### Selecting from crystals that contain oxygen by maximum zone-centre phonon frequency without LO shift

The task: find, among 13 crystals that contain oxygen, a crystal whose maximum zone-centre phonon frequency without LO shift equals 661.50 cm⁻¹ to within 20.00 cm⁻¹. r2SCAN+D3(BJ)-ATM calculations in the unnamed code handle one candidate at a time.

Earlier calculations supply the mean nearest-neighbour distance for all candidates. We list them in the table below.

```
candidate,mean nearest-neighbour distance (Å)
CsKNb2O6 (R3m),2.063
YV2GaO8 (I-4),1.797
CaInAsO (P6_3mc),2.286
ZrTi3O8 (Cmmm),1.964
Ba2TaAlO6 (Fm-3m),2.143
AsPO4 (Cmcm),1.623
YTaSi2O8 (I-4m2),1.713
Ti2AlCuO6 (R3),1.896
GeO2 (rutile),1.875
RbKNb2O6 (R3m),2.067
TiGeO4 (I-4m2),1.891
CaCO3 (R-3c),1.499
La2Si2O7 (P2_1/m),1.756
```

For crystals that contain oxygen, earlier results link a larger mean nearest-neighbour distance mostly to a lower maximum zone-centre phonon frequency without LO shift. We pick candidates with this in mind. We start with CaCO3, which gives 1447.27 cm⁻¹. Since the value is too high, we choose CaInAsO, with a larger mean nearest-neighbour distance of 2.286 Å, and obtain 569.44 cm⁻¹. A straight line through the last two results places the target at a mean nearest-neighbour distance of about 2.203 Å. Among the remaining candidates, Ba2TaAlO6 comes nearest, with 2.143 Å, and gives 788.69 cm⁻¹. After three runs, the search stops short of the target of 661.50 cm⁻¹. Together, the rule and the results place the mean nearest-neighbour distance between 2.143 Å and 2.286 Å, but no untried candidate lies in that interval. CaInAsO comes closest, at 569.44 cm⁻¹.